## Screening crystals that contain nitrogen for a target density

We are looking for a crystal with a density of 7.00 g/cm³, give or take 0.20 g/cm³, among 12 crystals that contain nitrogen. Each candidate is calculated in turn with PET-MAD-S 1.6, using UPET. Known values of mean atomic mass for all candidates:

| candidate | mean atomic mass (u) |
|---|---|
| InN (zinc blende) | 64.41 |
| HfNb2WN4 (P-6m2) | 75.52 |
| Ti2Nb2CN3 (I4/mmm) | 41.95 |
| Ta5VN6 (P-6) | 86.64 |
| TaAgN2 (R-3m) | 79.21 |
| MgHf3N4 (Pm-3m) | 76.98 |
| ZrMoN2 (R-3m) | 53.80 |
| Zr4CN3 (Pm-3m) | 52.37 |
| Y3ScAl4In4N12 (P3m1) | 43.62 |
| AlIn2N3 (Cmc2_1) | 49.77 |
| Nb5C2N3 (R-3m) | 53.06 |
| Y2Ga3N5 (Immm) | 45.70 |

Previous results suggest that, for crystals that contain nitrogen, the density is mostly higher where the mean atomic mass is higher. Candidates are picked with this in mind.

1. First up is AlIn2N3, which gives 6.08 g/cm³.
2. As the result is below the target, the next candidate should have a higher mean atomic mass. ZrMoN2, at 53.80 u, comes out at 8.08 g/cm³.
3. A straight line through the last two results puts the target at a mean atomic mass of about 51.62 u. Of those left, Zr4CN3 (52.37 u) is nearest, and it gives 7.03 g/cm³.

This crystal meets the target of 7.00 g/cm³, so no further candidates need checking.